I looked among 9 crystals that contain iron for a longitudinal speed of sound of 3.63 km/s, within 0.07 km/s. The longitudinal speed of sound was calculated for one candidate after another, with SevenNet-0 in SevenNet 0.13.0.

Values of the mean nearest-neighbour distance from earlier calculations are available for all candidates. They are listed here.

```
candidate,structure,mean nearest-neighbour distance (Å)
Fe3Ni2,C2/m,2.3982
Ti4V4Mn4Fe3Co,I4mm,2.4870
Fe4Ni5Pt,P2/m,2.4741
Hf3Fe3Ge2Pb,P-62m,2.5687
Ti2FeCoSb2,R3m,2.5333
Ti4Ga2FeCo5,Amm2,2.4706
KSrFe4As4,C2/m,2.5189
Sr2TaFeO6,P4/mmm,2.1277
FeCo2Ni,P3m1,2.4277
```

I relied on a trend seen in earlier results for crystals that contain iron: where the mean nearest-neighbour distance is larger, the longitudinal speed of sound mostly falls.

For the first candidate, KSrFe4As4, the longitudinal speed of sound is 3.99 km/s.

The result lies above the target, so the next candidate was Hf3Fe3Ge2Pb, with a larger mean nearest-neighbour distance of 2.5687 Å. Its result is 3.63 km/s.

This crystal is the one I was looking for.